Calculations with PBEsol in VASP are used to find at which biaxial strain in the (001) plane the volume per atom of Sc2GaIn3N6 (Cm) equals 11.839 Å³, within 0.030 Å³. Calculations are available only at -2.4, -1.2, 0, +1.2 and +2.4 %.

The first run, at 0 %, gives 11.665 Å³. The value found up to this point is too low. Stretching a crystal usually gives it more volume, so the search moves to +1.2 %, where the result is 11.833 Å³. The result is within the tolerance, and with that the search is complete after two runs.